To find a longitudinal speed of sound of 5.45 km/s, within 0.07 km/s, among 9 crystals of space group P2_1 that contain germanium, I ran PET-OMAD-S calculations in UPET 0.3.1 for one candidate after another. The volume per atom of each candidate is known from earlier calculations and is listed below.

```
candidate  volume per atom (Å³)
IrMoGe2                   14.80
WMoGe2                    15.15
GeSn                      24.89
Ru2SiGe                   13.46
Mg2SiGeN4                 11.21
RuMoGe2                   14.56
Re2SiGe                   14.01
Cd2SiGeN4                 12.42
TiPtSiGe                  15.67
```

The choice of the next candidate is guided by earlier results for crystals of space group P2_1 that contain germanium, in which a larger volume per atom mostly coincided with a lower longitudinal speed of sound.

The first candidate is Cd2SiGeN4, with a calculated longitudinal speed of sound of 6.51 km/s. That is too high, so the next candidate should have a larger volume per atom: WMoGe2, at 15.15 Å³. It gave 5.47 km/s. This crystal is accordingly the one that was being looked for, and no further candidates need to be examined.